Matching a desired minimum direct gap across crystals that contain sulfur

Among 13 crystals that contain sulfur, we searched for one with a minimum direct gap of 0.69 eV, within 0.10 eV, calculating one candidate at a time with Quantum ESPRESSO 7.5 at the PBE level. Structural relaxation preceded these calculations and was done with PBEsol.

The previously known mean atomic masses of the candidates are collected in the following table.

| candidate | structure | mean atomic mass (u) |
|---|---|---|
| MgZnCd2S4 | P3m1 | 55.34 |
| Lu8Te3SO8 | P4/mmm | 97.13 |
| Zn3Se2S | I-4m2 | 64.36 |
| RbLiS | P4/nmm | 41.49 |
| NaLi2CuS2 | P-6m2 | 27.42 |
| Zn4CdS5 | R3m | 53.42 |
| BeSO4 | I-4 | 17.51 |
| Cd2HgSeS2 | Imm2 | 94.75 |
| BaZrS3 | Pnma | 64.95 |
| Cd5Se2S3 | R3m | 81.62 |
| LaSc2S4Br | P4/mmm | 54.62 |
| Pb4Te2SeS | P2/m | 149.38 |
| Pb8Se5S3 | P2/m | 134.29 |

In earlier results for crystals that contain sulfur, crystals with a higher mean atomic mass mostly had a smaller minimum direct gap, which guides the selection here.

For the first candidate, BeSO4, the calculation gives 7.30 eV. The value lies above the target, and the next candidate, Pb4Te2SeS, has a higher mean atomic mass of 149.38 u. It yields 0.47 eV. On a linear estimate from the two most recent results, the target corresponds to a mean atomic mass near 145.13 u. The closest remaining candidate is Pb8Se5S3, at 134.29 u. Its result is 0.18 eV. The result for Pb8Se5S3 runs counter to the rule of thumb and lies further from the target, so the mean atomic mass does not settle the matter by itself. Since the result falls short of the target, we moved to a lower mean atomic mass and calculated Cd2HgSeS2 (94.75 u), obtaining 0.32 eV. The value lies below the target, and the next candidate, Cd5Se2S3, has a lower mean atomic mass of 81.62 u. It yields 0.65 eV. Since this lies within the tolerance, this crystal is the one that was looked for, and five runs were needed in all.